Search over strain along [100] under uniaxial stress for Mg2Zn3O5 (Imm2): the mean nearest-neighbour distance should come to 1.9935 Å within 0.0005 Å. Calculations: MACE-MPA-0, MACE. Runs are limited to -2, -1, 0, +1 and +2 %.

Run 1 at -2 % yields 1.9896 Å.

Current value: too low. It is known that stretching a crystal usually moves its atoms apart. This points to 0 % as the next setting, and it gives 1.9944 Å.

The target lies between the results at -2 % and 0 %, so the next run is at -1 %: 1.9920 Å.

The target of 1.9935 Å falls between the results of two adjacent settings, -1 % and 0 %. Both miss the tolerance, so the search stops without a match. The best available is 0 % at 1.9944 Å. A linear estimate places the target at about -0.4 %.